Sought: a crystal among 16 crystals of two elements whose minimum direct gap is 2.34 eV, within 0.10 eV. The minimum direct gap is obtained with PBEsol in FLEUR MaX-R8.1, for one candidate at a time. All calculations were performed on structures previously relaxed with PBE. Below, the mean atomic mass, already known for every candidate, is listed.

| candidate | mean atomic mass (u) |
|---|---|
| MgH2 (Pbcn) | 8.8 |
| BAs (zinc blende) | 42.9 |
| SiO2 (fluorite) | 20.0 |
| Rb2O (R-3m) | 62.3 |
| GeO2 (P4_2/mnm) | 34.9 |
| MgS (rock salt) | 28.2 |
| RbH (rock salt) | 43.2 |
| AlN (rock salt) | 20.5 |
| GeC7 (P-43m) | 19.6 |
| WO3 (P4/nmm) | 58.0 |
| GeO2 (Pa-3) | 34.9 |
| CdS (wurtzite) | 72.2 |
| Cs2Pt (P6_3/mmc) | 153.6 |
| AlP (R-3m) | 29.0 |
| In3Ru (P4_2/mnm) | 111.4 |
| TiO2 (rutile) | 26.6 |

For crystals of two elements, earlier results indicate that the minimum direct gap mostly falls as the mean atomic mass rises. Candidates were therefore chosen on this basis. The calculation for the first candidate, SiO2, yields 1.88 eV. Since the value is too low, a candidate with a lower mean atomic mass is chosen. MgH2 (8.8 u) gives 3.54 eV. A straight line through the last two results puts the target at a mean atomic mass of about 16.9 u. Of the remaining candidates, GeC7 comes closest (19.6 u), and it gives 2.33 eV. The target of 2.34 eV is matched within the tolerance by this crystal, and the search was closed after three runs.